We determine at what pressure the lattice parameter c of AlAgSe2 (I-42d) comes to 10.8936 Å within a tolerance of 0.0080 Å. The calculations are carried out with r2SCAN in the unnamed plane-wave code. The setup permits computations at 0, 0.5, 1, 1.5 and 2 GPa, and no further settings are included in the series.

At 0 GPa, the starting point of the search, the result is 10.9305 Å. As the current result is too high and pressure usually shortens the lattice parameters, the search continues on the side this indicates, with 1 GPa. That run gives 10.8520 Å. A linear estimate based on the two latest runs puts the target near 0.47 GPa. Running at 0.5 GPa, the nearest available setting, we obtain 10.8911 Å. The target of 10.8936 Å is thus met within the tolerance, which concludes the search.